### Which share of Hf replaced by W gives the target lattice parameter a in HfN (rock salt)

The question is what share of Hf replaced by W brings the lattice parameter a of HfN (rock salt) to 4.516 Å, give or take 0.003 Å. It is settled by PET-MAD-S 1.6 calculations in UPET 0.3.1. Runs are possible only at 0, 6.25, 12.5 and 25 %.

A first run is made at 0 %. It gives 4.530 Å. Since the first run sat at the edge of the available settings and its value was too high, the remaining settings all lie on one side. Of these, 12.5 % is tried next and gives 4.503 Å.

On a linear estimate the target lies at about 6.5 %. The nearest setting that can be used is 6.25 %. It gives 4.517 Å. This is close enough, and the search ends.

Table of runs, in order of calculation.

```
share replaced (%),a (Å)
0,4.530
12.5,4.503
6.25,4.517
```